At which share of Ga replaced by Zn does the lattice parameter a of Ga2Te5 (I4/m) reach 8.204 Å, within 0.003 Å? Calculations with SevenNet-0 in SevenNet are used to answer this question. Within this study, a crystal can be computed at 0, 6.25, 12.5 and 25 % only.

The first run, at 12.5 %, gives 8.190 Å.

This is too low, and a single run does not show which way to go, so a second run is made at 6.25 %. It gives 8.203 Å. This meets the target within the tolerance, and two runs were needed in all.